### Searching among sheets that contain sulfur for a given electron affinity

Among 12 sheets that contain sulfur, one is sought whose electron affinity equals 4.80 eV to within 0.05 eV. Candidates are calculated one by one with r2SCAN+rVV10 in VASP. The table lists the band gap of each candidate, taken from earlier calculations.

| candidate | form | band gap (eV) |
|---|---|---|
| GaInS2 | 2 layers | 2.033 |
| W2Te3S | single layer | 1.216 |
| CrPS4 | single layer | 1.432 |
| CoC2S2N2 | single layer | 0.215 |
| Bi4Sb2Te8S | 2 layers | 0.681 |
| GeS | single layer | 1.958 |
| WS2 | 3 layers | 1.392 |
| Bi2Se2S | 2 layers | 0.858 |
| Ge2Sb2S5 | turned 180°, S over a deeper S | 0.637 |
| ZrSnS4 | 5 layers | 0.394 |
| Bi2Sb2Te4SeS | single layer | 0.930 |
| Al2SeS | single layer | 2.328 |

The choice is guided by earlier results for sheets that contain sulfur. In these, a larger band gap mostly accompanies a smaller electron affinity.

The first candidate is ZrSnS4. Its electron affinity comes out as 6.43 eV. The result exceeds the target. The next candidate should have a larger band gap, and GaInS2, at 2.033 eV, is chosen. It yields 4.49 eV. A linear estimate places the target at a band gap of about 1.771 eV. Among those not yet calculated, GeS comes closest with 1.958 eV. It yields 3.36 eV. The value for GeS went against the rule of thumb, away from the target. This shows that the band gap does not account for everything. The search carries on. To raise the value, a candidate with a smaller band gap is taken: Bi4Sb2Te8S, at 0.681 eV. The result is 4.51 eV. A value below the target calls for a smaller band gap. The choice is Ge2Sb2S5, whose band gap is 0.637 eV, and its result is 4.78 eV. The result matches the target of 4.80 eV within the tolerance. This crystal is the one looked for.